A search among crystals of two elements for a prescribed basal-plane Drude plasma energy

Among 12 crystals of two elements, a crystal is sought whose basal-plane Drude plasma energy equals 7.9 eV to within 0.2 eV. Candidates are calculated one after the other with PBEsol in the unnamed plane-wave code.

The following table lists the Fermi velocity of the candidates, taken from earlier calculations.

| candidate | structure | mean Fermi velocity (×10⁵ m/s) |
|---|---|---|
| NbMo3 | P4/mmm | 7.188 |
| TaMo3 | P4/mmm | 6.815 |
| CuPt | NiAs type | 2.667 |
| AlRu | NiAs type | 5.748 |
| Pt2Mo | I4/mmm | 2.332 |
| Ti2C | R-3m | 2.959 |
| MoGe | WC type | 4.141 |
| NbPt2 | I4/mmm | 4.661 |
| AgMo3 | P4/mmm | 3.462 |
| Ti2N | CdI2 type | 2.079 |
| AgPt | WC type | 8.587 |
| V2B | CdI2 type | 3.116 |

Within crystals of two elements, earlier results show a higher basal-plane Drude plasma energy mostly accompanying a higher Fermi velocity, which guides the selection. The search begins with CuPt, which gives 5.2 eV. As the value falls short of the target, the next candidate is chosen with a higher Fermi velocity. This is TaMo3 (6.815 ×10⁵ m/s), which yields 7.8 eV. This crystal is therefore the one sought, and the search ends.